### Share of Ge replaced by Si needed to reach a target lattice parameter c in ZrCo6Ge6 (P6/mmm)

At which share of Ge replaced by Si does the lattice parameter c of ZrCo6Ge6 (P6/mmm) reach 7.5926 Å, within 0.0200 Å? This is answered here by calculations with LDA in GPAW. Calculations are available only at the following settings: 0, 33.3, 66.7, 83.3 and 100 %.

At 66.7 %, the starting point, the result is 7.4836 Å. Too low so far. A second point is needed to see the direction, and the run at 83.3 % gives 7.4426 Å.

A linear estimate from the last two results puts the target near 23 %. We run the closest available setting, 33.3 %, and obtain 7.5413 Å. The last two results, joined by a straight line, reach the target at about 7 %. Taking the nearest available setting, 0 %, gives 7.6245 Å. The target of 7.5926 Å lies between the results for 0 % and 33.3 %, which are neighbouring settings, but neither result is within the tolerance. The closer of the two is 0 %, at 7.6245 Å. A straight line between the two results reaches the target at about 13 %.